Using GPAW 26.7.0 with PBEsol, the workflow calculates the ionisation energy of 13 films that contain molybdenum one by one until it finds a value of 6.46 eV, within 0.10 eV.

As a starting point, the workflow draws on earlier calculations of the band gap, listed here for every candidate.

| candidate | crystal structure | film | band gap (eV) |
|---|---|---|---|
| MoSnO4(110) | I4_1md | 4.7 Å | 2.754 |
| TiMoN2O2(001) | C2/m | 12.6 Å | 1.310 |
| CaMoO4(001) | I4_1/a | 5.7 Å | 3.650 |
| Ca3Mo3Se4O8(001) | – | 8 Å, Se at the surface | 0.925 |
| TlMo3Te3(0001) | P6_3/m | 9.1 Å | 0.167 |
| RbMo3Te3(0001) | P6_3/m | 9.1 Å | 0.224 |
| Ba2CaMoO6(110) | Fm-3m | 8.8 Å | 1.880 |
| SrMoSnO6(11-20) | P312 | 8.0 Å | 1.466 |
| Ca3Mo3S4O8(001) | – | 8 Å, S at the surface | 1.608 |
| HfMoO5(100) | Pmn2_1 | 7.7 Å | 1.919 |
| ReMoTe2S2(110) | Imm2 | 10.0 Å | 0.166 |
| KMo3Te3(0001) | P6_3/m | 9.1 Å | 0.236 |
| BaMoS4(001) | I4_1/a | 8.1 Å | 1.256 |

Earlier results for films that contain molybdenum indicate that a larger band gap mostly goes with a higher ionisation energy, and the workflow uses this to choose among the candidates. For HfMoO5(100), the first crystal calculated, the ionisation energy is 7.02 eV. Since the result lies above the target, a crystal with a smaller band gap is taken next: TiMoN2O2(001), at 1.310 eV, which gives 6.43 eV. The result matches the target of 6.46 eV within the tolerance, so the search stops with this crystal.